# Finding the strain along [100] under uniaxial stress at which VNi2 (Immm) reaches a target Fermi velocity

Question: at which strain along [100] under uniaxial stress does the Fermi velocity of VNi2 (Immm) reach 3.242 ×10⁵ m/s, within 0.020 ×10⁵ m/s? Calculations with LDA in SIESTA answer it. These calculations use structures relaxed earlier with PBEsol. Runs are possible only at 0, +1.5, +3 and +4.5 %.

The first run, at 0 %, gives 3.533 ×10⁵ m/s.

The opening run takes an extreme setting. Its value comes out too high, so only the settings on one side stay in play. Next is +1.5 %, which gives 3.380 ×10⁵ m/s.

A straight line through the last two results puts the target at roughly +2.9 %. At +3 %, the nearest setting available, the value is 3.230 ×10⁵ m/s.

With this result inside the tolerance, the search ends. It takes three runs in all.